For Zr2HfNbO8 (Pmm2), we search for the strain along [001] under uniaxial stress that gives a uniaxial stress of 1.9 GPa, within 0.4 GPa. Each run uses PBE in Quantum ESPRESSO 7.5. Only -1.6, -0.8, +0.8 and +1.6 % are available as settings for the runs.

The first run, at +1.6 %, gives 3.5 GPa.

With the value too high, we turn to +0.8 %, because more stretching needs more tensile stress. This run gives 1.8 GPa.

With this result inside the tolerance, the search is complete.

Interpolation between the runs places an exact 1.9 GPa at roughly +0.847 %.